## Adjusting the pressure to set the band gap of MoS2 (P6_3/mmc)

The question here is which pressure brings the band gap of MoS2 (P6_3/mmc) to 0.52 eV within 0.02 eV, and we address it with PBE+D3(BJ) in GPAW 26.7.0. Runs were possible at 0, 2, 4 and 8 GPa and at no other settings, which limits the question to these points.

A first calculation at 2 GPa gives 0.62 eV. Since the value is too high and one point gives no direction, we try 8 GPa next, which yields 0.33 eV. The straight line through the two latest points crosses the target at about 4.1 GPa, and the nearest available setting, 4 GPa, yields 0.51 eV. This lies within the tolerance, so the search ends here.